At which pressure does the band gap of AlIn2As2P (Cm) reach 1.41 eV, within 0.04 eV? This question is answered by calculations with G0W0@PBEsol in VASP 6.6.1. Before the present calculations, all structures were relaxed with PBE. Runs are available at 0, 2, 4 and 8 GPa and at no other settings.

We begin at 0 GPa and obtain 0.99 eV. An extreme setting was tried first. Its result falls short of the target, which leaves settings on one side only. Next: 4 GPa, with 1.42 eV. Since this is within the tolerance, the search is complete. By interpolation, the setting giving exactly 1.41 eV is about 3.91 GPa.